We have 10 crystals of space group I-4 that contain selenium. We look for one with a minimum direct gap of 2.9 eV, within 0.1 eV. Each candidate is calculated separately with HSE06@PBE, using GPAW. The structures used here come from an earlier relaxation with r2SCAN. For every candidate we already know the mean atomic mass. The table gives it.

```
candidate,mean atomic mass (u)
GeSnSe4,85
ZnGePbSe4,94
Ga2HgSe4,94
Al2CdSe4,69
CaGa2Se4,71
GaInAg2Se4,90
ZnAlGaSe4,68
Ga2CdSe4,81
GaInCdSe4,88
ZnGa2Se4,74
```

Among crystals of space group I-4 that contain selenium, a higher mean atomic mass mostly goes with a smaller minimum direct gap. This is known from earlier results, and it guides our choice.

For Ga2HgSe4, the first candidate, we get 1.8 eV. The value falls short of the target. Next is ZnGa2Se4, with a lower mean atomic mass, namely 74 u. The calculation gives 2.4 eV. The value is below the target. The next candidate should have a lower mean atomic mass. We take ZnAlGaSe4, whose mean atomic mass is 68 u. The result is 2.9 eV. This is the crystal sought. We found it after three runs.